A search among films that contain cadmium for a prescribed electron affinity

Which of 12 films that contain cadmium has an electron affinity of 4.15 eV, within 0.04 eV? The candidates are calculated one by one with PBE in Quantum ESPRESSO. The following table lists the mean nearest-neighbour distance of the candidates, taken from earlier calculations.

| candidate | crystal structure | film | mean nearest-neighbour distance (Å) |
|---|---|---|---|
| Cd6Te5Se(10-10) | P31m | 6.9 Å | 2.77 |
| Cd2As2O7(110) | C2/m | 16.7 Å | 1.82 |
| Zn3CdO4(11-20) | P3m1 | 8.4 Å | 1.98 |
| Cd5Te3Se2(010) | Cm | 6.9 Å | 2.70 |
| Cd4HgTe5(100) | Imm2 | 7.0 Å | 2.82 |
| CdPbSeS(11-20) | P3m1 | 8.1 Å | 2.65 |
| CdS(10-10) | wurtzite | 10.9 Å | 2.51 |
| MgZn4CdO6(010) | Cm | 5.0 Å | 1.93 |
| CdHgSeS(11-20) | R3m | 6.5 Å | 2.56 |
| CdGeN2(11-20) | R3m | 10.0 Å | 1.93 |
| CdTe(10-10) | wurtzite | 12.1 Å | 2.82 |
| ZnCd2SeS2(11-20) | P3m1 | 8.3 Å | 2.43 |

The choice is guided by earlier results for films that contain cadmium, in which those with a larger mean nearest-neighbour distance mostly have a smaller electron affinity.

1. Starting with CdHgSeS(11-20), the calculation gives an electron affinity of 4.46 eV.
2. Since the value is too high, a candidate with a larger mean nearest-neighbour distance follows, namely CdTe(10-10) with 2.82 Å. The calculation gives 4.12 eV.

The result matches the target of 4.15 eV, so this is the crystal that was looked for.